We look for the pressure at which SrZrAl2O6 (R32) has a volume per atom of 10.096 Å³, within 0.040 Å³, using PBEsol in Quantum ESPRESSO 7.5. We can run the calculations at 0, 4, 8, 12 and 16 GPa, and at no other settings.

We start at 8 GPa and obtain 9.733 Å³.

The value so far is too low. Since pressure lowers the volume per atom, the next run uses 0 GPa, which gives 10.124 Å³. That is close enough to the target of 10.096 Å³, and the search stops.